### Setting the mean nearest-neighbour distance of SnSiO4 (Cmmm) by adjustment of biaxial strain in the (001) plane

For SnSiO4 (Cmmm), the biaxial strain in the (001) plane is varied until the calculated mean nearest-neighbour distance equals 1.8042 Å within 0.0010 Å. All runs use LDA in GPAW 26.7.0. Calculations are available only at the following settings: -3, -2, -1 and 0 %.

The first run, at 0 %, gives 1.8281 Å. The value so far is too high. Since stretching a crystal usually moves its atoms apart, the next run uses -2 %, which gives 1.8125 Å. From a straight line through the previous two points, the target should be reached at roughly -3.1 %. The next run, at -3 %, gives 1.8043 Å. The result is close enough to the target, and the search stops after three runs.